Which of 14 crystals of space group C2/m that contain platinum reaches a mean nearest-neighbour distance of 2.5406 Å? A deviation of up to 0.0100 Å is accepted. The candidates are calculated one after the other, using EAM in LAMMPS 22 Jul 2025.

The following table gives each candidate with its mean atomic mass, known beforehand.

```
candidate   mean atomic mass (u)
Fe9CoPt2                    79.3
FePt3                      160.3
Co2Ni4Pt3                  104.2
Co2NiPdPt2                 112.2
Co3Pt2                     113.4
AuPd2Pt12                  183.4
CoNi6Pt7                   126.9
PdPt4                      177.3
CoNi2Pt                     92.8
Co2PdPt                    104.8
Co3Ni3Pt2                   92.9
Fe3Ni8Pt                    69.3
Co2NiPt3                   127.0
Au5Pt                      196.7
```

Among crystals of space group C2/m that contain platinum, a higher mean atomic mass mostly goes with a larger mean nearest-neighbour distance. Earlier results show this. The search uses it as a guide. The first calculation is for AuPd2Pt12. The result is 2.7588 Å. The last result is too high. A crystal with a lower mean atomic mass is next. This is Co2PdPt, with a mean atomic mass of 104.8 u. It gives 2.6137 Å. Since the value is too high, Fe9CoPt2 follows. Its mean atomic mass of 79.3 u is lower. The calculation gives 2.4463 Å. A straight line through the last two results puts the target at a mean atomic mass of about 93.7 u. Among those left, Co3Ni3Pt2 comes nearest, at 92.9 u. It gives 2.5419 Å. The condition is fulfilled by this crystal. No further candidates are examined.